Which biaxial strain in the (001) plane gives HfTi2SiO8 (C2/m) the minimum direct gap we want

Goal: find the biaxial strain in the (001) plane at which the minimum direct gap of HfTi2SiO8 (C2/m) is 1.95 eV, give or take 0.01 eV. The calculations are done with PBE in VASP 6.6.1. The available settings are -2, -1, 0, +1 and +2 %, and no others can be run.

At 0 %, the first calculation gives 1.82 eV.

The value is too low, but one run does not show the direction. We try -2 % next and get 1.96 eV.

This falls inside the tolerance, so the search is finished.